Goal: find the pressure at which the band gap of ZrHfSi2O8 (Amm2) reaches 2.50 eV, within 0.01 eV. Calculations with LDA in GPAW are used to answer this. Relaxation of the structures was done separately, with PBE+D3(BJ), ahead of these runs. Of all possible settings, only 0, 1.5, 3 and 6 GPa can be used in a run.

First run at 6 GPa: 2.39 eV.

Undershoot on run one, taken at the limit of the settings. Moving inward to 1.5 GPa, the value is 2.58 eV.

From the last two runs, a linear estimate gives roughly 3.4 GPa. The closest setting that can be run is 3 GPa, and it yields 2.51 eV.

That is within tolerance, so the search stops here.